This entry seeks a crystal with a mean nearest-neighbour distance of 2.094 Å, within 0.030 Å, among 11 crystals that contain rhodium. Each candidate is calculated in turn with MS2, using GPAW 26.7.0.

The known mean atomic masses of the candidates are as follows.

```
candidate,structure,mean atomic mass (u)
LiRhO2,R-3m,35.46
MnRh3B2C2,P-6m2,51.16
PtRh,P4/mmm,149.00
TaRh,P4/mmm,141.93
Al2RhRu,Heusler,64.49
ScRhTe,half-Heusler,91.82
HfRhAs,half-Heusler,118.77
ScRhSe,half-Heusler,75.61
Al2Rh,P4/mmm,52.29
Rh2P,antifluorite,78.93
ScRhS,half-Heusler,59.98
```

In earlier results for crystals that contain rhodium, those with a higher mean atomic mass have mostly shown a larger mean nearest-neighbour distance. The search makes use of this. The first candidate is ScRhSe, with a mean nearest-neighbour distance of 2.619 Å. The value lies above the target, so LiRhO2, whose mean atomic mass of 35.46 u is lower, is calculated next, giving 2.099 Å. This crystal meets the target within the tolerance and is the one sought, found after two runs.